This section records a search among 14 crystals of space group Cm that contain tin for one with a shear modulus of 47.24 GPa, with a tolerance of 5.00 GPa. Candidates are calculated one after another with PET-OMAD-S using UPET.

Values of the volume per atom for all candidates, obtained in earlier calculations, are collected in the table below.

```
candidate    volume per atom (Å³)
Si4GeSnC6                  11.465
SiGe3Sn2N8                 10.745
In2CdSnSb4                 34.408
Ge3Sn2Te4Se                27.512
Ga2CdSnSb4                 31.292
Si4GeSn2C5                 13.486
Tl2CdSnSb4                 35.352
W2GeSn3                    18.126
Si3Ge6Sn2Pb                25.031
WSiSn                      16.304
Si11Sn                     21.026
Si5SnC2                    16.156
Ge9Sn                      23.891
Si5SnC6                    11.202
```

Previous work on crystals of space group Cm that contain tin shows that a larger volume per atom usually goes with a lower shear modulus. Within crystals of space group Cm that contain tin, this serves as a guide when choosing which candidate to calculate.

For Ga2CdSnSb4, the first candidate, the shear modulus comes out at 20.66 GPa.

The value is too low. A crystal with a smaller volume per atom is taken next, Ge3Sn2Te4Se (27.512 Å³), and gives 21.85 GPa.

This is too low, so the next candidate has a smaller volume per atom: Ge9Sn, with 23.891 Å³. It gives 34.44 GPa.

A linear estimate from the last two results places the target at a volume per atom of about 20.210 Å³. The nearest remaining candidate is Si11Sn, at 21.026 Å³, which yields 44.12 GPa.

The crystal sought has therefore been found, after four runs.